Finding a crystal with a chosen formation energy among crystals that contain yttrium

This search looks among 10 crystals that contain yttrium for one whose formation energy is -0.9756 eV/atom within 0.0300 eV/atom, calculating candidates one by one with PET-OMat-S in UPET 0.3.1. Values of the mean nearest-neighbour distance from earlier calculations are available for all candidates and appear in the table that follows.

```
candidate    structure  mean nearest-neighbour distance (Å)
YZn4Al8         I4/mmm                                2.692
YScGaN3           Imm2                                2.215
Y2Mn2N3Cl3       P-6m2                                2.264
Y3In2N5           R-3m                                2.408
YZnSi            P-62m                                2.715
YSc4N5            R-3m                                2.290
YAl3        Cu3Au type                                3.015
Y2CuSnS6         P-6m2                                2.482
LaYRu6Si4         Pmmm                                2.568
YGaN2            P-3m1                                2.293
```

The choice of candidates was guided by earlier results for crystals that contain yttrium, in which a larger mean nearest-neighbour distance mostly came with a higher formation energy.

1. For the first candidate, YSc4N5, the calculation gives -1.9003 eV/atom.
2. The value falls short of the target, so the next candidate has a larger mean nearest-neighbour distance. This is YZnSi, with 2.715 Å, and it gives -0.5629 eV/atom.
3. From the last two results, a linear estimate suggests a mean nearest-neighbour distance of about 2.584 Å. Among the remaining crystals, LaYRu6Si4 (2.568 Å) lies nearest and gives -0.6358 eV/atom.
4. The value exceeds the target, so the next candidate has a smaller mean nearest-neighbour distance. This is Y3In2N5, with 2.408 Å, and it gives -0.9737 eV/atom.

This is the crystal that was sought, and the search ends here.